### On the biaxial strain in the (0001) plane required for a given maximum atomic spin moment in VSbSe4 (P-6m2)

At which biaxial strain in the (0001) plane does the maximum atomic spin moment of VSbSe4 (P-6m2) reach 0.950 μB, within 0.004 μB? This was determined by PBE+D3(BJ) calculations in VASP. Runs can be carried out at -2, -1, 0, +1 and +2 % and at no other settings.

At 0 %, the initial calculation yields 0.965 μB. The result lies too high, and one run alone does not indicate the direction of change. A second calculation at +2 % yields 1.015 μB. According to a straight line through the last two values, the target should be met at roughly -0.6 %. The run at -1 %, the nearest setting available, gives 0.947 μB. This value meets the target within the tolerance, and the search is therefore complete.

For reference, the runs are summarised below in the order of their execution.

| strain (%) | max. spin moment of an atom (μB) |
|---|---|
| 0 | 0.965 |
| 2 | 1.015 |
| -1 | 0.947 |